**Matching a set value of longitudinal speed of sound in a screen of crystals with the rock-salt structure that contain selenium**

The question addressed was which of 10 crystals with the rock-salt structure that contain selenium attains a longitudinal speed of sound of 3.73 km/s, within 0.06 km/s. The longitudinal speed of sound was calculated successively for single candidates, using MACE-MPA-0 with MACE.

The table below gives the volume per atom of each candidate, as obtained in earlier calculations.

| candidate | volume per atom (Å³) |
|---|---|
| GeSe | 22.7 |
| CdSe | 23.7 |
| ScSe | 20.3 |
| EuSe | 28.7 |
| InSe | 26.5 |
| PbSe | 30.2 |
| AlSe | 20.3 |
| NdSe | 26.7 |
| SnSe | 27.6 |
| LaSe | 28.4 |

Among crystals with the rock-salt structure that contain selenium, a larger volume per atom has mostly been found together with a lower longitudinal speed of sound in earlier results. The choice of the next candidate is guided by this.

For InSe, calculated first, the result was 3.04 km/s.

Since the last result was too low, a candidate with a smaller volume per atom was taken. For GeSe (22.7 Å³), 4.38 km/s was obtained.

A linear estimate from the last two results placed the target at a volume per atom of about 24.5 Å³. The nearest candidate left was CdSe (23.7 Å³), which gave 3.70 km/s.

This crystal is therefore the one that was sought, and the search is ended.